Our goal here is a volume per atom of 23.4 Å³ for CsF (rock salt), within 0.4 Å³. We vary the share of Cs replaced by K and calculate each setting with PBEsol in VASP. The settings we can actually compute are 0, 12.5, 50, 75 and 100 %, and that is the full list.

The first run, at 0 %, gives 26.4 Å³.
Starting at an end of the range, we get a value that is too high. That leaves one direction to search in. 50 % comes next and gives 23.2 Å³.
That is within the tolerance, so we stop here after two runs.
We can interpolate between the runs to find where exactly 23.4 Å³ falls: at about 46.9 %.